Among 11 crystals of space group I4/mmm that contain sulfur, I look for one with a mean nearest-neighbour distance of 2.5489 Å, allowing 0.0200 Å either way. Each candidate is calculated separately with PET-OMAD-S in UPET. I do not need to calculate the mean atomic mass. It is known for all candidates and listed here.

| candidate | mean atomic mass (u) |
|---|---|
| CsS2 | 65.68 |
| V2S5 | 37.45 |
| W2S5O | 68.00 |
| Ba3Y2S6 | 71.11 |
| Ta2S5 | 74.60 |
| CdPb2SeS2 | 111.65 |
| MgGe2SeS2 | 52.11 |
| Ba3La2S6 | 80.20 |
| Ba3Sc2S6 | 63.11 |
| Pb5SeS4 | 124.32 |
| Ga5Te3S2 | 79.55 |

I choose the next candidate using a trend from earlier results: in crystals of space group I4/mmm that contain sulfur, a higher mean atomic mass mostly comes with a larger mean nearest-neighbour distance.

For Ba3La2S6, the first crystal I calculate, the result is 2.7973 Å. Since the value is too high, I choose a crystal with a lower mean atomic mass, namely MgGe2SeS2 at 52.11 u. Its result is 2.6745 Å. Too high, so the next candidate should have a lower mean atomic mass. I pick V2S5, with 37.45 u, which gives 2.1807 Å. Here the search comes to an end with no crystal found. Everything I have computed, read together with the rule I followed, points to a mean atomic mass between 37.45 u and 52.11 u. None of the candidates I have left untried lies there. The closest value came from MgGe2SeS2, with 2.6745 Å.